Search over share of Si replaced by Ge for a target mean nearest-neighbour distance of W2MoSi6 (C222)

The task is to find the share of Si replaced by Ge at which W2MoSi6 (C222) has a mean nearest-neighbour distance of 2.597 Å, within 0.004 Å. The calculations use PBEsol in Quantum ESPRESSO. Runs are possible only at 0, 33.3, 50, 83.3 and 100 %.

The first run, at 100 %, gives 2.639 Å. The first run used a setting at one end of the range. Its value was too high. Only settings on one side remain. The next run uses 50 %. It gives 2.598 Å. This meets the target of 2.597 Å. The search took two runs.